### Crystals of space group P3m1 that contain sulfur screened for a target formation energy

Which of 12 crystals of space group P3m1 that contain sulfur has a formation energy of −1.51 eV/atom, within 0.04 eV/atom? We calculate the formation energy for one candidate at a time. Each run uses PBEsol in VASP.

Each candidate comes with a known mean atomic mass. Here are the values.

```
candidate,mean atomic mass (u)
Mg3CdTeS3,51
Zn3CdS4,55
Zn6BeHgS8,54
CuAsS2,51
LiScSeS,41
Mg2Cu4Te3S3,65
Zn2Hg2Te2SeS,112
Mg2Cd4Se3S3,69
MgCd2CuS4,55
Zn3HgS4,66
InBiS2,97
LiNbS2,41
```

For crystals of space group P3m1 that contain sulfur, earlier results link two properties. A higher mean atomic mass mostly comes with a higher formation energy. We pick candidates with this in mind.

Zn2Hg2Te2SeS is calculated first. Its formation energy is −0.32 eV/atom. Too high. We move to a lower mean atomic mass and choose Mg3CdTeS3 (51 u). The result is −1.03 eV/atom. The result is above the target. The next candidate should have a lower mean atomic mass. We take LiScSeS, whose mean atomic mass is 41 u. It gives −1.51 eV/atom. This is the crystal we were looking for. The search stops here.